Using LDA in VASP, I searched for the share of Al replaced by Si at which Al6NiAg2Pt (Cm) has a distance to the site's neighbours of 2.8223 Å, with a tolerance of 0.0007 Å. Only a fixed set of settings was available for the calculations, namely 0, 5.56, 8.33 and 16.67 %, so the answer has to be one of these.

A first run was made at 16.67 %, and the result is 2.8165 Å. The first run used the setting at one end of the available range, and the value it gave was too low. This meant that only the settings on one side of it were left to try, so the next run used 5.56 %, which gave 2.8238 Å. A linear estimate based on the last two runs gives about 7.8 %. The nearest available setting is 8.33 %, and there the result is 2.8221 Å. As this falls within the tolerance, no further runs were needed.